At which pressure does the density of Pd2Ru3Si3Ge2 (Cmmm) come to 9.49 g/cm³, within 0.01 g/cm³? I answered this with calculations using r2SCAN+D3(BJ) in the unnamed code. Only 0, 1.5, 3 and 4.5 GPa can be used as settings.

Starting at 0 GPa, I obtain 9.31 g/cm³. I found the value to be too low. As pressure raises the density, the next setting to try was 3 GPa, and it gave 9.43 g/cm³. A linear estimate from the last two points gives about 4.5 GPa, so I chose the nearest available setting, 4.5 GPa. This yields 9.49 g/cm³. That is close enough to the target of 9.49 g/cm³, and no further runs were needed.

All runs discussed above are listed in the table that follows, from first to last.

| pressure (GPa) | density (g/cm³) |
|---|---|
| 0 | 9.31 |
| 3 | 9.43 |
| 4.5 | 9.49 |